Calculations with rev-vdW-DF2 in VASP are used to find the biaxial strain in the (001) plane at which the band gap of WMoO6 (Pm) comes to 1.21 eV, allowing a deviation of 0.03 eV. Calculations can be performed only at the following settings: -2, -1, 0, +1 and +2 %.

A first calculation at 0 % yields 1.36 eV. The result lies above the target. To establish which way to move, a second run is made at +1 %, yielding 1.51 eV.

On a linear estimate from the preceding two runs, the target should be met near -1.0 %. The next run is at -1 %, the nearest setting available, and gives 1.21 eV. It agrees with the target of 1.21 eV within the tolerance, which concludes the search.